The biaxial strain in the (001) plane at which the mean nearest-neighbour distance of HfO2 (P2_1/c) reaches 2.0932 Å, within 0.0030 Å, was determined from PBE calculations performed with VASP 6.6.1. The available settings are restricted to -2, -1, 0, +1 and +2 %.

A value of 2.1101 Å resulted from the initial run at +2 %. The value obtained so far was too high. Since stretching a crystal usually moves its atoms apart, the search moved to 0 %, which gave 2.0798 Å. Linear estimation from the last two runs gives approximately +0.9 %. The calculation was therefore performed at +1 %, the nearest setting available, and gave 2.0950 Å. The target of 2.0932 Å is thus met within the tolerance, and the search was concluded after three runs.